**How we set the ionisation energy of GaSe (single layer) by changing the biaxial strain in its plane**

The question was at which biaxial strain in its plane the ionisation energy of GaSe (single layer) would reach 6.23 eV, within 0.01 eV, and we answered it with HSE06@PBE calculations in GPAW. The geometries came from an earlier relaxation with PBEsol. Only the settings -1.2, 0, +1.2 and +2.4 % are admissible for the calculations.

The first run, at 0 %, gave 6.30 eV. Since the result was too high and one run said nothing about the direction, the next run went at +1.2 %. It came out at 6.23 eV. That fell inside the tolerance, and we were done after two runs.